### The pressure at which NbFeSb (half-Heusler) reaches a target longitudinal speed of sound

The aim here is to find the pressure that gives NbFeSb (half-Heusler) a longitudinal speed of sound of 6.10 km/s within 0.02 km/s. All calculations were done with PBEsol in VASP. Only 0, 3, 6 and 12 GPa can be used as settings.

A first run at 0 GPa results in 5.84 km/s.

The value from the first run, taken at an end of the range, was too low. The settings left to try all lie on the same side of it. Of these, 6 GPa is next, with a result of 6.10 km/s.

That is close enough to the target of 6.10 km/s, and no further runs were needed.